### K2TaNbO6 (P4mm): in-plane stress as controlled by biaxial strain in the (001) plane

Target: an in-plane stress of 8.042 GPa ± 0.800 GPa for K2TaNbO6 (P4mm). The setting varied is biaxial strain in the (001) plane, and each run is an r2SCAN calculation in VASP. The available settings are limited to -2, -1, +1 and +2 %.

Run 1 is at −2 % and gives −8.262 GPa. It is known that more stretching needs more tensile stress. As the value at this point was too low, −1 % was chosen next and returned −4.316 GPa.

The last two runs, joined by a straight line, point to about +2.1 %. Taking the nearest available setting, +2 %, gives 7.923 GPa. This is within the tolerance of the target, so the search ends here.